We search for the biaxial strain in the (11-20) plane that brings the mean nearest-neighbour distance of Al2GaInS6 (R3) to 2.3855 Å. The tolerance is 0.0010 Å. All runs use LDA in GPAW. Runs are possible only at 0, +1.2, +2.4 and +3.6 %.

The search begins with a run at 0 %, which gives 2.3827 Å. The value so far is too low. We know that stretching a crystal usually moves its atoms apart. This points to +2.4 % as the next setting. It gives 2.3919 Å.

A linear estimate from the last two runs points to about +0.7 %. We run at +1.2 %, the closest setting available. The result is 2.3881 Å. The search ends without a match. Settings 0 % and +1.2 % are neighbours, and 2.3855 Å falls between their results. Neither lies within the tolerance. Closest is +1.2 %, which gives 2.3881 Å. Interpolating between the two results gives about +0.6 %.